We searched for the share of N replaced by C that gave Si3N4 (P6_3/m) a lattice parameter c of 2.8960 Å, within 0.0040 Å. The calculations used PBEsol in VASP. We could run the calculations at 0, 3.12, 6.25 and 12.5 % and at no other settings.

The first run was at 12.5 %. It gave 2.8843 Å.

The first run had used the setting at one end of the range. Its result was too low. Only settings on one side were left. The next was 3.12 %. It gave 2.9066 Å.

From the last two runs, a straight line gave about 7.6 %. We took 6.25 %, the closest available. It gave 2.9053 Å.

6.25 % and 12.5 % were neighbouring settings. The target of 2.8960 Å lay between their results. Neither result was within the tolerance. The closer one was 6.25 %, at 2.9053 Å. A straight line between the two results reached the target at about 9.0 %.